# A wanted band gap sought among crystals of space group P2_1/c

Which of 10 crystals of space group P2_1/c has a band gap of 6.131 eV, within 0.100 eV, is determined with mBJ in VASP, the band gap being calculated for one candidate at a time. The geometries were taken from an earlier relaxation with PBE.

Values of the mean atomic mass are known for all candidates and are summarised below.

```
candidate  mean atomic mass (u)
ZrO2                      41.07
Ca3WO6                    40.01
GeSnO4                    42.56
Sr2ZnWO6                  52.05
Mg3As2O8                  26.98
Na2ZnO2                   28.67
La2MgTiO6                 44.60
Cs2Se                    114.93
LuScAl2O6                 36.99
Mg3N2O8                   17.61
```

Among crystals of space group P2_1/c, a smaller band gap is mostly seen where the mean atomic mass is higher, according to earlier results. This guides the selection. Na2ZnO2 is calculated first and yields 3.792 eV. This is too low, so a crystal with a lower mean atomic mass is taken next: Mg3N2O8, with 17.61 u. It gives 7.712 eV. Linear estimation from the last two results gives a mean atomic mass of about 22.07 u. The nearest remaining candidate, Mg3As2O8 (26.98 u), is calculated and gives 6.119 eV. With this result, the search is concluded. This crystal meets the target.